For SrO2 (Cmcm), the biaxial strain in the (001) plane is sought at which the band gap comes to 2.412 eV, with a tolerance of 0.005 eV. Each run uses PBEsol as implemented in CP2K 2026.2. The available runs are restricted to the settings -1, 0, +1 and +2 %.

The initial run is made at 0 % and gives 2.381 eV. This is below the target, and a single run does not show in which direction to move. A second run is therefore made at +2 %. It gives 2.316 eV. A straight line through the last two runs reaches the target at about -1.0 %. The nearest available setting is -1 %, which gives 2.414 eV. This lies within the tolerance, and the search is complete after three runs.